The task is to find the biaxial strain in the (0001) plane that brings the maximum zone-centre phonon frequency without LO shift of Si5GeN8 (R-3m) to 924.67 cm⁻¹, within 4.00 cm⁻¹. Calculations with PBEsol in VASP 6.6.1 answer it. We restrict the search to -3, -2, -1 and 0 %, since the setup allows runs at these settings only.

Our first run uses -1 % and returns 953.05 cm⁻¹.

We are above the target, but one result cannot show the direction. A second run at 0 % gives 927.46 cm⁻¹.

The result matches 924.67 cm⁻¹ within the tolerance, and the search stops after two runs.